Search for a target density of states near the Fermi level among films that contain vanadium

For 10 films that contain vanadium, the question is which one reaches a density of states near the Fermi level of 0.902 states/eV per atom within 0.020 states/eV per atom. One candidate after another is calculated with PBEsol, using GPAW.

The following table lists the mean nearest-neighbour distance of each candidate, known from earlier calculations.

| candidate | crystal structure | film | mean nearest-neighbour distance (Å) |
|---|---|---|---|
| NbVC(010) | P2_1/m | 7.5 Å | 2.0211 |
| VGe2Sb(11-20) | R3m | 5.5 Å | 2.5151 |
| Ta2VC3(010) | Immm | 4.4 Å | 2.0943 |
| ZrVC2(110) | P4/mmm | 4.4 Å | 2.0617 |
| VGeSn(010) | Fdd2 | 11.2 Å | 2.5991 |
| V2ZnAl(110) | P4/mmm | 9.1 Å | 2.5540 |
| VSiC2(11-20) | R3m | 4.6 Å | 1.8400 |
| ScVB2(100) | Pmn2_1 | 9.2 Å | 2.0057 |
| ScVGe4(110) | F222 | 8.7 Å | 2.5476 |
| TiVO4(100) | I-4m2 | 5.6 Å | 1.8368 |

Guided by earlier results for films that contain vanadium, in which a larger mean nearest-neighbour distance mostly came with a higher density of states near the Fermi level, the search picks its candidates accordingly.

As a starting point, ScVB2(100) is calculated, giving a density of states near the Fermi level of 0.562 states/eV per atom. This is too low, so a crystal with a larger mean nearest-neighbour distance comes next: ScVGe4(110), whose mean nearest-neighbour distance is 2.5476 Å. It gives 0.695 states/eV per atom. Too low a result leads to VGeSn(010), a candidate with a larger mean nearest-neighbour distance (2.5991 Å). The calculation gives 0.909 states/eV per atom. With this value inside the tolerance, the search is complete after three runs.